Calculations with PBEsol in VASP are made for one candidate at a time to find which of 10 films that contain calcium has a density of states near the Fermi level of 0.614 states/eV per atom to within 0.010 states/eV per atom. For each candidate, the mean nearest-neighbour distance from earlier calculations is as follows.

| candidate | crystal structure | film | mean nearest-neighbour distance (Å) |
|---|---|---|---|
| CaMg2(10-10) | P6_3/mmc | 16.1 Å | 3.2129 |
| Ca2Pd2Ge(100) | Fdd2 | 7.4 Å | 2.6415 |
| CaSi(100) | Cmcm | 6.7 Å | 2.7125 |
| CaN2(100) | I4/mmm | 7.1 Å | 1.6127 |
| CaCo2SbAs(101) | – | 7 Å, Sb at the surface | 2.4196 |
| Ca2N(11-20) | R-3m | 3.6 Å | 2.1815 |
| CaCoNiAs2(100) | I-4m2 | 4.0 Å | 2.3281 |
| CaNi2P2(100) | I4/mmm | 5.8 Å | 2.3366 |
| CaAl2Si2(11-20) | P-3m1 | 6.2 Å | 2.5772 |
| CaCo2As2(101) | – | 7 Å, As at the surface | 2.3726 |

In earlier results for films that contain calcium, mean nearest-neighbour distances and densities of states near the Fermi level mostly moved in the same direction: a larger mean nearest-neighbour distance, a higher density of states near the Fermi level. This trend guides the selection here.

Ca2N(11-20) is calculated first and gives 0.396 states/eV per atom.

This is too low, so a crystal with a larger mean nearest-neighbour distance is next: CaSi(100), with 2.7125 Å. It gives 0.771 states/eV per atom.

Fitting a straight line to the last two results gives a mean nearest-neighbour distance near 2.4902 Å. CaCo2SbAs(101), with 2.4196 Å, is closest among those left and returns 0.783 states/eV per atom.

Contrary to the guiding rule, CaCo2SbAs(101) is further from the target. Other factors besides mean nearest-neighbour distance are involved, and the search goes on. Since the result is above target, CaNi2P2(100) is chosen for its smaller mean nearest-neighbour distance of 2.3366 Å. It gives 0.462 states/eV per atom.

Since the result is below target, CaCo2As2(101) is chosen for its larger mean nearest-neighbour distance of 2.3726 Å. It gives 0.607 states/eV per atom.

That matches the target of 0.614 states/eV per atom, so this crystal is the one sought. The search is complete after five runs.